## Biaxial strain in the (0001) plane and the density of Rb2HfCdSe4 (P-6m2): locating a target value

The task is to find the biaxial strain in the (0001) plane at which Rb2HfCdSe4 (P-6m2) has a density of 4.707 g/cm³. A deviation of 0.004 g/cm³ is allowed. Each run is a calculation with rev-vdW-DF2, done in CP2K 2026.2. The allowed settings are -0.75, 0, +0.75 and +1.5 %. We cannot run a calculation at any other setting.

First, a run at 0 %. This gives 4.677 g/cm³. We have a value that is too low. It is known that stretching a crystal usually lowers its density. This points to −0.75 % as the next setting. That run gives 4.708 g/cm³. This meets the target of 4.707 g/cm³ within the tolerance. The search took two runs.